Among 10 films with (11-20) faces, which one comes to a surface energy of 1.119 J/m², within 0.060 J/m²? To find out, SevenNet-l3i5 calculations are run in SevenNet, one crystal at a time. For each candidate, the mean nearest-neighbour distance is already available from earlier work. The table lists them.

```
candidate,crystal structure,film,mean nearest-neighbour distance (Å)
WN(11-20),WC type,14.3 Å,2.147
AlGa2N3(11-20),P3m1,4.8 Å,1.867
AlGa2Sb2As(11-20),P3m1,8.5 Å,2.564
MnCdTe2(11-20),R3m,6.9 Å,2.729
GaIn4As5(11-20),R3m,6.4 Å,2.612
Pb4SeS3(11-20),R-3m,8.6 Å,2.771
Al4AsP3(11-20),R3m,9.8 Å,2.367
HfSe(11-20),WC type,8.7 Å,2.712
GaIn2As3(11-20),P3m1,6.3 Å,2.570
ZrTe(11-20),NiAs type,7.5 Å,2.879
```

The choice is guided by a trend seen earlier for films with (11-20) faces. Those with a larger mean nearest-neighbour distance mostly show a lower surface energy.

First calculated: AlGa2N3(11-20), giving 1.888 J/m². Above the target. Next is Al4AsP3(11-20), with a mean nearest-neighbour distance of 2.367 Å, which is larger. The calculation gives 0.811 J/m². A straight line through the last two results puts the target at a mean nearest-neighbour distance of about 2.224 Å. Of the crystals left, WN(11-20) comes nearest, at 2.147 Å, and gives 1.618 J/m². No crystal was found. Over three runs, the results narrowed the expected mean nearest-neighbour distance to the range from 2.147 Å to 2.367 Å, and the rule used for the search points to the same range. None of the remaining candidates has a mean nearest-neighbour distance there. Al4AsP3(11-20) came closest, with 0.811 J/m².